We look for the strain along [0001] under uniaxial stress that brings the band gap of GaInCu2O4 (P-3m1) to 0.62 eV, within 0.01 eV, calculating each setting with SCAN in GPAW. All structures used here come from a prior relaxation with PBEsol. We can only run the calculations at 0, +0.5, +1 and +1.5 %.

We start at +0.5 % and get 0.68 eV. That is too high. One run does not show which way to go, so a second run follows at 0 %. It gives 0.71 eV. A straight line through the last two runs reaches the target at about +1.50 %. The nearest available setting is +1.5 %, which gives 0.62 eV. This meets the target of 0.62 eV within the tolerance. The search is complete.